Matching a target maximum zone-centre phonon frequency without LO shift within crystals of two elements

This section searches 11 crystals of two elements for a maximum zone-centre phonon frequency without LO shift of 133.4 cm⁻¹, with a tolerance of 7.0 cm⁻¹. The maximum zone-centre phonon frequency without LO shift is calculated for each candidate in turn, with PW91 in Quantum ESPRESSO. The table below gives the mean atomic mass of every candidate, which is known in advance.

| candidate | structure | mean atomic mass (u) |
|---|---|---|
| CdAg | CsCl type | 110.14 |
| CaCd | CsCl type | 76.24 |
| ScN | rock salt | 29.48 |
| CdTe | wurtzite | 120.00 |
| ZnO | rock salt | 40.69 |
| TiAl | P4/mmm | 37.42 |
| LiAg | CsCl type | 57.41 |
| TiO2 | P4_2/mnm | 26.62 |
| YAs | rock salt | 81.91 |
| YP | rock salt | 59.94 |
| ScAg | CsCl type | 76.41 |

Among crystals of two elements, a higher mean atomic mass has mostly gone with a lower maximum zone-centre phonon frequency without LO shift in earlier results, and the search uses this as a guide.

Starting with ScN, the maximum zone-centre phonon frequency without LO shift comes out at 285.3 cm⁻¹.

To bring the value down, a crystal with a higher mean atomic mass is chosen: LiAg, at 57.41 u. It gives 328.4 cm⁻¹.

With LiAg, the value moved the wrong way despite the rule of thumb, showing that the mean atomic mass alone does not decide the outcome. The search continues from here. To bring the value down, a crystal with a higher mean atomic mass is chosen: YAs, at 81.91 u. It gives 177.8 cm⁻¹.

Since the value is too high, the search turns to a higher mean atomic mass, choosing CdAg (110.14 u). It gives 141.3 cm⁻¹.

By a linear estimate from the last two results, the target lies near a mean atomic mass of 116.25 u. The closest remaining candidate is CdTe (120.00 u), which gives 137.9 cm⁻¹.

This is the crystal the search was looking for, found after five runs.